At which strain along [001] under uniaxial stress does the density of Ba2TiSnO6 (P4/mmm) come to 6.303 g/cm³, within 0.006 g/cm³? Calculations with PBE, performed in SIESTA 5.4.2, are used to answer this. Only the following settings can be evaluated: -1.2, 0, +1.2 and +2.4 %.

The search begins at 0 %, which gives 6.381 g/cm³. At this stage the result is too high. It is known that stretching a crystal usually lowers its density. The search therefore moves to +1.2 %, where the value is 6.341 g/cm³. A linear estimate from the last two runs places the target near +2.3 %. The run is therefore made at +2.4 %, the closest available setting, and gives 6.301 g/cm³. The result is close enough to the target, and the search stops after three runs.